UPET 0.3.1 calculations with PET-OMat-S guide the search. The target is a mean nearest-neighbour distance of 1.978 Å for GaInN2 (P3m1), within 0.001 Å. We vary the thickness of a film with (11-20) faces. We restrict the search to the settings we can compute, which are 5, 6.7, 8.4 and 10.1 Å.

The first run, at 5 Å, gives 1.956 Å. With the first run placed at the extreme end of the range and its result too low, the search could only move in one direction. 6.7 Å was therefore tried next, giving 1.961 Å. The last step goes the right way but not far enough. We move on to 8.4 Å. It gives 1.978 Å. We are within the tolerance now, and the search stops after three runs.

The table below gives the runs in the sequence they were made.

| thickness (Å) | mean nearest-neighbour distance (Å) |
|---|---|
| 5 | 1.956 |
| 6.7 | 1.961 |
| 8.4 | 1.978 |